## Finding the biaxial strain in the (0001) plane that gives Ta4V6SiGe (P-3m1) a chosen volume per atom

The task is to find the biaxial strain in the (0001) plane that brings the volume per atom of Ta4V6SiGe (P-3m1) to 14.59 Å³, within 0.03 Å³. Each run is a PET-OMAD-S calculation in UPET 0.3.1. Runs are available only at -1, 0, +1 and +2 %.

The first run, at 0 %, gives 14.42 Å³. At this point the value is too low. A known fact helps here: stretching a crystal usually gives it more volume. It points the search toward +2 %. The value for +2 % is 14.75 Å³. Draw a straight line through the last two results. It meets the target near +1.0 %. We run the nearest setting, +1 %, and get 14.58 Å³. This falls within the tolerance. No further runs are needed.

Here is the full list of runs, in the order in which they were made.

```
strain (%)  volume per atom (Å³)
0                          14.42
2                          14.75
1                          14.58
```